To find the strain along [001] under uniaxial stress that gives ZrN (rock salt) a density of 7.112 g/cm³ within 0.007 g/cm³, I ran PBE calculations in the unnamed plane-wave code. Settings other than 0, +1, +2 and +3 % cannot be run.

The first run, at 0 %, gives 7.203 g/cm³. The value so far is too high. Since stretching a crystal usually lowers its density, the next run was +1 %, which gave 7.156 g/cm³. From a straight line through the last two points, the target falls at about +1.9 %. At +2 %, the nearest setting, the result is 7.109 g/cm³. That is close enough to 7.112 g/cm³, so no further runs are needed.